# Selection of crystals that contain oxygen by elastic constant C33

To find which of 10 crystals that contain oxygen came to an elastic constant C33 of 106.6 GPa, within 10.0 GPa, candidates were calculated singly in the unnamed code with PBEsol. Values of mean nearest-neighbour distance from earlier calculations were available for all candidates and are given below.

```json
[
  {"candidate": "SrTiO3", "structure": "R3m", "mean nearest-neighbour distance (Å)": 2.063},
  {"candidate": "Cd2BiSbO6", "structure": "R3", "mean nearest-neighbour distance (Å)": 2.091},
  {"candidate": "InPO4", "structure": "I4_1/amd", "mean nearest-neighbour distance (Å)": 1.663},
  {"candidate": "HfO2", "structure": "P4_2/nmc", "mean nearest-neighbour distance (Å)": 2.061},
  {"candidate": "AmRbO2F2", "structure": "R-3m", "mean nearest-neighbour distance (Å)": 2.208},
  {"candidate": "Ce2CuO4", "structure": "I4/mmm", "mean nearest-neighbour distance (Å)": 2.170},
  {"candidate": "InAgO2", "structure": "R-3m", "mean nearest-neighbour distance (Å)": 2.091},
  {"candidate": "CdO", "structure": "wurtzite", "mean nearest-neighbour distance (Å)": 2.183},
  {"candidate": "Mg2ZnCdO4", "structure": "P3m1", "mean nearest-neighbour distance (Å)": 1.993},
  {"candidate": "IrO2", "structure": "rutile", "mean nearest-neighbour distance (Å)": 1.953}
]
```

The search was guided by a trend seen earlier for crystals that contain oxygen: where the mean nearest-neighbour distance was larger, the elastic constant C33 was mostly lower. For the first candidate, SrTiO3, the result was 282.3 GPa. To bring the value down, AmRbO2F2 was calculated next, its mean nearest-neighbour distance being 2.208 Å and thus larger. The result was 62.6 GPa. A linear estimate from the last two results placed the target near a mean nearest-neighbour distance of 2.179 Å. The closest candidate left was CdO, with 2.183 Å, which gave 101.6 GPa. This crystal matched the target of 106.6 GPa, and the search was ended after three runs.